**A wanted volume per atom among crystals that contain sulfur**

One candidate at a time, r2SCAN calculations in the unnamed code give the volume per atom of 9 crystals that contain sulfur until one reaches 22.46 Å³, within 0.50 Å³.

Candidates with their known mean atomic mass:

| candidate | structure | mean atomic mass (u) |
|---|---|---|
| Sn3SeS2 | P-3m1 | 83.2 |
| Ga2S3 | R-3c | 47.1 |
| NbVS4 | Pmma | 45.3 |
| ZnBe3Te2S2 | R3m | 51.5 |
| Ag10P2S8I3Cl | Cm | 75.6 |
| LiGaS2 | I-42d | 35.2 |
| Li2SO4 | Fddd | 15.7 |
| AlCuSO | P2/m | 34.6 |
| GaInS3 | C2/m | 56.1 |

Among crystals that contain sulfur, those with a higher mean atomic mass mostly have a larger volume per atom, according to earlier results. The choice follows that.

Starting with NbVS4 gives 27.38 Å³.

Too high. A crystal with a lower mean atomic mass comes next: AlCuSO, at 34.6 u. It gives 13.12 Å³.

Too low. A crystal with a higher mean atomic mass comes next: LiGaS2, at 35.2 u. It gives 19.98 Å³.

The search ends without a match. Judging by the results so far and the rule behind the search, the wanted crystal should have a mean atomic mass between 35.2 u and 45.3 u. None of the untried candidates falls in that range. The closest result was that of LiGaS2, at 19.98 Å³.